We are looking for a crystal among 9 crystals of space group Pm with a Young's modulus of 104.7 GPa, give or take 6.0 GPa. Each candidate is calculated in turn with SevenNet-0 in SevenNet 0.13.0. The table below lists the volume per atom for each candidate, as found in earlier calculations.

| candidate | volume per atom (Å³) |
|---|---|
| TiSi2SnO8 | 9.792 |
| La2C2BrN4Cl | 16.768 |
| Ni3IrSi3Ge | 13.150 |
| Cs2PNO6 | 23.436 |
| Na2PNO6 | 14.630 |
| Zn3Pt3Sn2 | 18.987 |
| Ga3In3Sb3As2P | 29.259 |
| Hg4Se3S | 29.889 |
| Zr2TiNbSi4 | 16.532 |

The choice is guided by a trend seen in earlier results for crystals of space group Pm: the ones with a larger volume per atom mostly have a lower Young's modulus. We start with Zn3Pt3Sn2, which gives 50.4 GPa. The result is below the target, so we move to a smaller volume per atom and try Na2PNO6, at 14.630 Å³. It gives 16.5 GPa. The result for Na2PNO6 moved away from the target, against the rule of thumb, so the volume per atom is not all that counts here. We carry on with the search. To bring the value up, we choose a crystal with a smaller volume per atom, namely TiSi2SnO8 (9.792 Å³). The result is 312.0 GPa. A straight line through the last two results puts the target at a volume per atom of about 13.186 Å³. Of the candidates left, Ni3IrSi3Ge comes nearest (13.150 Å³), and it gives 101.2 GPa. This is close enough to the target of 104.7 GPa, so the search ends with this crystal after four runs.